Among 11 films that contain gold, one with an electron affinity of 2.18 eV, within 0.10 eV, is sought. Candidates are calculated one at a time with HSE06@PBE in GPAW. The crystal structures had been relaxed beforehand with PBE.

Earlier calculations supply the band gap of the candidates, which the table below collects.

| candidate | crystal structure | film | band gap (eV) |
|---|---|---|---|
| AlAuO2(10-10) | P6_3/mmc | 10.2 Å | 1.20 |
| KNa2AuO2(001) | Pnnm | 7.9 Å | 2.55 |
| RbAu(110) | CsCl type | 8.9 Å | 1.22 |
| Au2S3(010) | Fdd2 | 7.2 Å | 1.03 |
| RbAuBr3(010) | C2/m | 7.5 Å | 2.20 |
| K2Au2GeSe4(010) | Fddd | 14.0 Å | 2.22 |
| Cs3RbAg2Au6Se6(010) | – | 11 Å, Ag at the surface | 1.91 |
| Cs3RbNa2Au6Se6(010) | – | 11 Å, Na at the surface | 2.28 |
| CsAu(110) | CsCl type | 12.4 Å | 1.71 |
| K6Au6Ge3Te4Se8(010) | – | 10 Å, Te at the surface | 2.01 |
| CsRbAu2Se2(010) | Amm2 | 14.3 Å | 2.48 |

The choice is guided by earlier results for films that contain gold, in which the electron affinity is mostly smaller where the band gap is larger. The calculation for AlAuO2(10-10), taken first, yields 4.19 eV. Too high. Moving to a larger band gap, the next candidate is RbAuBr3(010) (2.20 eV), which gives 5.12 eV. Against expectation from the band gap, the result for RbAuBr3(010) lies further from the target. Further candidates follow. Since the result lies above the target, the next candidate should have a larger band gap. The choice is KNa2AuO2(001) (2.55 eV), giving 1.59 eV. The last two results, joined by a straight line, point to a band gap of about 2.49 eV. Of the remaining crystals, CsRbAu2Se2(010), with 2.48 eV, is closest and gives 2.25 eV. This is the crystal in question, and no further candidates need be examined.